# Matching a required maximum zone-centre phonon frequency without LO shift within a set of crystals with the zinc-blende structure that contain nitrogen

One candidate at a time, PBEsol calculations in Quantum ESPRESSO give the maximum zone-centre phonon frequency without LO shift of 11 crystals with the zinc-blende structure that contain nitrogen, until one reaches 567 cm⁻¹ within 8 cm⁻¹.

Earlier calculations provide the volume per atom for the candidates as follows.

| candidate | volume per atom (Å³) |
|---|---|
| GaN | 11.38 |
| AlN | 10.48 |
| InN | 15.42 |
| MnN | 9.29 |
| RuN | 11.37 |
| FeN | 9.09 |
| TaN | 13.10 |
| HfN | 14.41 |
| ScN | 14.17 |
| TiN | 11.78 |
| BN | 5.87 |

In crystals with the zinc-blende structure that contain nitrogen, the maximum zone-centre phonon frequency without LO shift is mostly lower when the volume per atom is larger, as earlier results show. The search uses this trend to pick candidates. For BN, the first candidate, the result is 1049 cm⁻¹. With the value too high, ScN follows, with a larger volume per atom of 14.17 Å³. It yields 502 cm⁻¹. Drawing a straight line through the last two results places the target near a volume per atom of 13.18 Å³. Next is TaN (13.10 Å³), which gives 429 cm⁻¹. The rule of thumb fails for TaN, whose result is further from the target. Other factors besides volume per atom play a part, and the search continues. With the value too low, RuN follows, with a smaller volume per atom of 11.37 Å³. It yields 567 cm⁻¹. This crystal meets the target of 567 cm⁻¹, found after four runs.